Finding a crystal with a chosen effective hole mass among crystals of space group P-3m1

There are 11 crystals of space group P-3m1 to choose from. We want one whose effective hole mass is 0.446 mₑ, within 0.040 mₑ, and we calculate one candidate at a time with PBE in FLEUR. A different method, PBEsol, was used to relax the structures first.

Before we begin, it helps to see what is known. Earlier calculations give the following minimum direct gaps for the candidates.

| candidate | minimum direct gap (eV) |
|---|---|
| Cs2NaI3 | 3.7 |
| SrZn2P2 | 1.0 |
| BaMg2As2 | 1.6 |
| Mg3As2 | 1.0 |
| YGa2InO6 | 2.3 |
| CaMg2N2 | 2.2 |
| SiGe | 0.6 |
| BaMg2Sb2 | 1.6 |
| LuScAl2O6 | 4.2 |
| BaMg2P2 | 1.8 |
| Sc2AlN3 | 1.8 |

A trend from earlier results guides the choice. Among crystals of space group P-3m1, those whose minimum direct gap is larger mostly have an effective hole mass that is larger.

We start the search with Mg3As2 and obtain 0.174 mₑ. We are below the target, so the next crystal should have a larger minimum direct gap. BaMg2As2 fits, with 1.6 eV, and gives 0.268 mₑ. Drawing a straight line through the last two results, we expect the target near a minimum direct gap of 2.7 eV. The closest remaining candidate is YGa2InO6 at 2.3 eV, and it gives 2.031 mₑ. The value is above the target. We therefore choose BaMg2P2, which has a smaller minimum direct gap of 1.8 eV, and obtain 0.351 mₑ. The result falls short of the target. So we look for a larger minimum direct gap and take CaMg2N2, with 2.2 eV. Its result is 0.476 mₑ. This is within the tolerance of the target, so this crystal is the one we were looking for.